At which biaxial strain in the (0001) plane does the band gap of ScGaIn2O6 (R3) reach 2.489 eV, within 0.020 eV? LDA calculations in CP2K answer this. Calculations are available only at the following settings: -3.6, -2.4, -1.2 and 0 %.

The search begins at 0 %, with a result of 2.432 eV. Because the first setting lay at the limit of the range and the value came out too low, only one side is left to search. The run at −1.2 % gives 2.533 eV. Neither −1.2 % nor 0 % gives a result within the tolerance, although the target of 2.489 eV lies between their results and no setting exists between them. The closer of the two is −1.2 %, with 2.533 eV. Linear interpolation puts the target near −0.7 %.